**Finding the share of P replaced by As at which ThP (CsCl type) reaches a target lattice parameter a**

We determine at what share of P replaced by As the lattice parameter a of ThP (CsCl type) comes to 3.6060 Å within a tolerance of 0.0050 Å. The calculations are carried out with r2SCAN in the unnamed plane-wave code. Runs are available at 0, 25, 50, 75 and 100 % and at no other setting.

The first run, at 25 %, gives 3.5827 Å. The result lies below the target. One run alone does not reveal the direction in which to move, so we try 75 % next and obtain 3.6291 Å. The linear estimate from the last two runs places the target at roughly 50 %, so the next run is made at 50 %, the nearest setting available. It gives 3.6062 Å. This lies within the tolerance around the target of 3.6060 Å, so the search ends here after three runs.

For reference, all runs are summarized below in the order in which they were made.

```
share replaced (%),a (Å)
25,3.5827
75,3.6291
50,3.6062
```